A crystal with a net spin moment per atom of 0.11 μB, to within 0.02 μB, is to be found among 11 crystals of space group R32. Each candidate is calculated in turn with PBE+U in VASP 6.6.1.

For each candidate, the volume per atom had already been calculated. These values are collected in the table below.

\begin{tabular}{lr}
\hline
candidate & volume per atom (Å³) \\
\hline
Gd2Al15Ga3Pd6 & 17.98 \\
GdGa3B4O12 & 10.03 \\
Sr6FeNi3O12 & 13.26 \\
GdAl3B4O12 & 9.33 \\
Sr7FeIr2O12 & 14.60 \\
EuAl2Bi2O7 & 17.26 \\
Ca6Mn3FeO12 & 12.05 \\
ScMn3B4O12 & 10.14 \\
CaCo2C2O7 & 14.89 \\
Sr7MnIr2O12 & 14.74 \\
BaCr2Fe2O7 & 19.86 \\
\hline
\end{tabular}

In the earlier results for crystals of space group R32, the net spin moment per atom was mostly smaller for crystals whose volume per atom is larger. This trend guided the order in which candidates were examined.

1. For the first candidate, Sr7FeIr2O12, a value of 0.18 μB is found.
2. Since the value is too high, a candidate with a larger volume per atom is chosen. Sr7MnIr2O12 (14.74 Å³) gives 0.14 μB.
3. A crystal with a larger volume per atom is required, as the last value is too high. CaCo2C2O7, whose volume per atom is 14.89 Å³, yields 0.00 μB.

For the volume per atom, the data obtained so far and the rule guiding the search place the wanted crystal between 14.74 Å³ and 14.89 Å³. No untried candidate is found in this range, and the search is therefore closed without a match. Across three runs, the result nearest to 0.11 μB was recorded for Sr7MnIr2O12, at 0.14 μB.